Searching crystals of space group R3 that contain oxygen for a given Young's modulus

Among 13 crystals of space group R3 that contain oxygen, one with a Young's modulus of 198 GPa is sought, within 6 GPa. The Young's modulus comes from SevenNet-l3i5 runs in SevenNet, one candidate after the other.

Below is the formation energy for each candidate, as found in earlier calculations.

| candidate | formation energy (eV/atom) |
|---|---|
| Lu2ScAlO6 | -3.40 |
| In2GeSnO6 | -1.42 |
| LaLuAl2O6 | -3.30 |
| Ti3GaO6 | -2.59 |
| LuSc2AlO6 | -3.39 |
| LuAl4In3O12 | -2.50 |
| LuScAlBiO6 | -2.75 |
| CdBiO3 | -1.02 |
| ScAl3Ga4O12 | -2.45 |
| MgIn2GeO6 | -1.82 |
| Ba3MgZn2B3O9F3 | -2.72 |
| NaAgBi2O6 | -0.88 |
| HfTiGaCuO6 | -2.34 |

In earlier results for crystals of space group R3 that contain oxygen, formation energy and Young's modulus mostly move in opposite directions. A candidate with a higher formation energy is therefore expected to have a lower Young's modulus.

First: MgIn2GeO6. Result: 185 GPa.

Below the target. HfTiGaCuO6 has a lower formation energy, -2.34 eV/atom, and gives 98 GPa.

The result for HfTiGaCuO6 moved away from the target, against the rule of thumb. So the formation energy is not all that counts. The search continues. Since the value is too low, Lu2ScAlO6 is tried next for its lower formation energy of -3.40 eV/atom. It gives 198 GPa.

This crystal meets the target of 198 GPa, and the search ends after three runs.